To find the shear strain between [110] and [001] at which GaAs (zinc blende) had a mean nearest-neighbour distance of 2.450 Å, within 0.001 Å, a series of r2SCAN calculations was run in VASP. The calculations were restricted to the settings 0, +0.75, +1.5 and +2.25 %, and no other values were accessible.

The first value obtained, at 0 %, was 2.454 Å. At the outermost setting the value was too high. This left the settings on one side only, and of these +0.75 % was taken next. It gave 2.450 Å. This met the target within the tolerance, which concluded the search.